For MgCdCu4Si2Se8 (Pm), I look for the biaxial strain in the (001) plane that brings the in-plane stress to 0.647 GPa, with a tolerance of 0.080 GPa. Each run is a CHGNet 0.3.0 calculation in the chgnet package. I can only run the calculation at the following settings: -2, -1, +1 and +2 %.

At -2 % the calculation gives -0.946 GPa. My result is too low at this point. Since more stretching needs more tensile stress, the next setting should be -1 %. It gives -0.464 GPa. A linear estimate based on the last two runs gives about +1.3 %. Since +1 % is the nearest setting available, I run it and find 0.338 GPa. The linear estimate from the last two runs puts the target at about +1.8 %. The nearest setting I can use is +2 %, and there I get 0.671 GPa. With this I have reached 0.647 GPa within the tolerance, after four runs in all.